The question here is at which biaxial strain in the (0001) plane the minimum direct gap of TiSiC2 (P6_3mc) reaches 1.861 eV, within 0.010 eV. Calculations with mBJ in VASP 6.6.1 are used to answer it. Structural relaxation had already been done with PBEsol, and the calculations use those structures. Within this work, runs are possible at -1.5, 0, +1.5 and +3 % and at no other settings.

The first run, at -1.5 %, gives 1.665 eV. Because the opening run already used the outermost setting and came out too low, the search could move in one direction only. The next run used +1.5 %, with the result 1.796 eV. From a straight line through the last two points, about +3.0 % should reach the target. Running at the nearest setting, +3 %, gives 1.858 eV. The tolerance is satisfied at this point, which concludes the search.